We search 16 sheets that contain zirconium for one with an ionisation energy of 9.1 eV, within 0.1 eV, and calculate each candidate in turn with r2SCAN in VASP.

Earlier calculations give the mean nearest-neighbour distance for every candidate, as the following table shows.

| candidate | mean nearest-neighbour distance (Å) |
|---|---|
| Zr2SnTeSe3S2 | 2.642 |
| Zr3TeSeS4 | 2.619 |
| Zr2TeSeS2 | 2.647 |
| ZrMo2O8 | 1.783 |
| Zr2Hf2Te3Se4S | 2.687 |
| Zr4TeSe3S4 | 2.625 |
| Zr3Te2Se3S | 2.696 |
| ZrSn2Se6 | 2.703 |
| Zr2HfS6 | 2.548 |
| Zr2TeSe2S | 2.663 |
| ZrHf2TiS8 | 2.489 |
| ZrHfTeSe2S | 2.643 |
| Zr4SeS7 | 2.576 |
| Zr3TiS8 | 2.499 |
| ZrHf3S8 | 2.542 |
| ZrSnSe4 | 2.695 |

Earlier results for sheets that contain zirconium show that those with a larger mean nearest-neighbour distance mostly have a lower ionisation energy. We use this to guide the choice.

We begin with ZrSnSe4 and obtain an ionisation energy of 6.2 eV. This is too low, so we move to a crystal with a smaller mean nearest-neighbour distance: ZrMo2O8, with 1.783 Å. It gives 9.2 eV. This crystal meets the target of 9.1 eV, so the search ends after two runs.